Among 12 crystals of space group R32 that contain nitrogen, which has a bulk modulus of 211 GPa, within 10 GPa? To find out, we calculated the bulk modulus of one candidate at a time with MACE-MPA-0 in MACE. For each candidate, the formation energy is already known from earlier calculations, as listed below.

\begin{tabular}{lr}
\hline
candidate & formation energy (eV/atom) \\
\hline
TaNb2N3 & -1.088 \\
TaW2N3 & -0.527 \\
CrMo2N3 & -0.368 \\
Nb3CN2 & -0.735 \\
Sc5BN6 & -1.521 \\
Ta3C2N & -0.501 \\
Ta2MoN3 & -0.844 \\
TaMo2N3 & -0.592 \\
Zr3CN & -1.107 \\
Ta2WN3 & -0.800 \\
W2MoN3 & -0.309 \\
Ta2NbN3 & -1.094 \\
\hline
\end{tabular}

The choice is guided by earlier results for crystals of space group R32 that contain nitrogen: those with a higher formation energy mostly also have a higher bulk modulus. For the first candidate, TaW2N3, the calculation yields a bulk modulus of 444 GPa. This is too high, so the next candidate should have a lower formation energy. We chose Zr3CN, with a formation energy of −1.107 eV/atom, which gives 186 GPa. Fitting a straight line to the last two results gives a formation energy of about −1.051 eV/atom for the target. The next candidate is TaNb2N3 (−1.088 eV/atom), the nearest one remaining, which gives 407 GPa. This is above the target, so we turned to Ta2NbN3, whose formation energy of −1.094 eV/atom is lower. Its result is 407 GPa. After four runs, the search was stopped without a match. Read together with the selection rule, the computed values point to a formation energy between −1.107 eV/atom and −1.094 eV/atom, but none of the remaining candidates lies in that range. Of all results, that of Zr3CN came closest, at 186 GPa.